**WMoS2O2 (P-6m2): search over pressure for a target mean nearest-neighbour distance**

Task: find the pressure at which the mean nearest-neighbour distance of WMoS2O2 (P-6m2) reached 2.219 Å, within 0.001 Å. Calculations were run with PBE+D3(BJ) in VASP. The runs were limited to 0, 2, 4 and 6 GPa. No other settings were possible.

Run 1 was made at 2 GPa and gave 2.228 Å. Since the value was too high and pressure usually brings the atoms closer together, the setting was moved to 4 GPa. That run gave 2.223 Å. A linear estimate placed the target at about 5.6 GPa. The run was made at 6 GPa instead, as the nearest possible setting, and gave 2.219 Å. That met the target within the tolerance. The search was closed after three runs.